## Volume per atom of Al2GaAs2P (Cm) as a function of biaxial strain in the (001) plane

The question addressed is at which biaxial strain in the (001) plane the volume per atom of Al2GaAs2P (Cm) comes to 21.99 Å³, within 0.03 Å³. It is answered with PBEsol calculations in VASP 6.6.1. Calculations can be carried out at -2.25, -1.5, -0.75 and 0 % and at no other settings.

At −2.25 %, a value of 21.39 Å³ is obtained in the first run. Because stretching a crystal usually gives it more volume, and the value so far is too low, the search was moved to −0.75 %. A value of 21.78 Å³ was found. A linear estimate from the last two runs places the target at about +0.06 %. The run is made at 0 %, the nearest available setting, and gives 21.98 Å³. This lies within the tolerance of the target, and the search is stopped here.

A complete list of the runs, in the order in which they were carried out, is given below.

\begin{tabular}{lr}
\hline
strain (\%) & volume per atom (Å³) \\
\hline
-2.25 & 21.39 \\
-0.75 & 21.78 \\
0 & 21.98 \\
\hline
\end{tabular}